### Strain along a shortest lattice vector under uniaxial stress needed to reach a target minimum direct gap in GeBi2Te4 (single layer)

The task is to find the strain along a shortest lattice vector under uniaxial stress at which GeBi2Te4 (single layer) has a minimum direct gap of 0.575 eV, to within 0.002 eV. The calculations use WC in GPAW 26.7.0. All structures were first relaxed with r2SCAN. Only then were the listed properties calculated, with a different method. The runs were limited to -1, 0, +1 and +2 %, and any answer has to be chosen from among these settings.

The search starts at 0 %, and the value there is 0.569 eV. The value falls short of the target, but from one run the direction cannot be known. A second run at +1 % gives 0.516 eV.

Since the last step led away from the target, we try the other side, at -1 %, where the value is 0.575 eV. The value is within the tolerance, which completes the search after three runs.